The volume per atom of Y3C2Br (P-3m1) as a function of biaxial strain in the (0001) plane

For Y3C2Br (P-3m1), we seek the biaxial strain in the (0001) plane at which the volume per atom equals 18.87 Å³ within 0.04 Å³, using LDA calculations in VASP. For reference, the available settings are -1.5, -0.75, 0, +0.75 and +1.5 %, and no others.

A first run is made at 0 %. The result is 18.48 Å³. So far the result is too low, and stretching a crystal usually gives it more volume. The search therefore continues with +0.75 %, and the value becomes 18.67 Å³.

From the last two runs, a linear estimate gives roughly +1.54 %. The next run is at +1.5 %, the nearest available setting, with a result of 18.87 Å³. With this, the target of 18.87 Å³ is reached within the tolerance, and no further runs are needed.

The following table gathers these runs in the sequence in which they were performed.

| strain (%) | volume per atom (Å³) |
|---|---|
| 0 | 18.48 |
| 0.75 | 18.67 |
| 1.5 | 18.87 |